The question is at which biaxial strain in the (110) plane the mean nearest-neighbour distance of BaTi2PbO6 (P4/mmm) reaches 2.143 Å, within 0.001 Å, and PBEsol calculations in VASP are used to find it. Only -1, 0, +1 and +2 % are available as settings for the runs.

At −1 %, the first result is 2.116 Å.

The value so far is too low, and since stretching a crystal usually moves its atoms apart, the next setting to try is +1 %, which gives 2.137 Å.

A linear estimate from the last two results points to roughly +1.6 %. Running at +2 %, the nearest setting to that, gives 2.143 Å.

That is within the tolerance of the target, so the search stops here.